# NaCl (rock salt): determination of the pressure that yields a target minimum direct gap

For NaCl (rock salt), the pressure is varied until the minimum direct gap comes within 0.030 eV of 6.324 eV, with each setting calculated in VASP 6.6.1 at the r2SCAN level. Calculations can be performed only at 0, 2, 4 and 6 GPa.

The search is started at 0 GPa, where 6.073 eV is found. Because the first run was placed at the end of the available range and its value was too low, the search is restricted to the settings on one side. The next run uses 2 GPa, and 6.322 eV is obtained. The target is thereby met within the tolerance, so no further runs are made.